## Choosing the biaxial strain in the (0001) plane that gives BiFeO3 (R3c) its target maximum zone-centre phonon frequency without LO shift

Problem: at which biaxial strain in the (0001) plane does the maximum zone-centre phonon frequency without LO shift of BiFeO3 (R3c) reach 541.93 cm⁻¹, to within 4.00 cm⁻¹? This is answered by calculations with MACE-MPA-0 in MACE 0.3.16. The runs are restricted to -3, -2, -1 and 0 %, and no other settings are available.

We start at -2 % and obtain 514.92 cm⁻¹. The result is too low. To find the direction a second run is needed: at 0 % it gives 557.55 cm⁻¹.

A linear estimate from the last two runs puts the target near -0.7 %. We take the closest setting, -1 %, and obtain 539.75 cm⁻¹. That is close enough to the target, so we stop here.

The table below lists every run described above, in the order in which it was carried out.

\begin{tabular}{lr}
\hline
strain (\%) & max. phonon at Γ, no LO shift (cm⁻¹) \\
\hline
-2 & 514.92 \\
0 & 557.55 \\
-1 & 539.75 \\
\hline
\end{tabular}